At which pressure does the lattice parameter b of LaYSc2O6 (Pm) come to 3.6133 Å, within 0.0030 Å? This is determined here by calculations with SevenNet-l3i5, carried out in SevenNet. Runs can be performed at 0, 1.5, 3 and 4.5 GPa, and at no settings in between.

We start at 0 GPa, where the calculation yields 3.6220 Å. At this point the result is too high. It is known that pressure usually shortens the lattice parameters. This points the search toward 3 GPa, where the value is 3.6030 Å. According to a straight line through the previous two runs, the target lies at about 1.4 GPa. At 1.5 GPa, the setting closest to this, the calculation gives 3.6133 Å. The value is close enough to the target, and the search ends after three runs.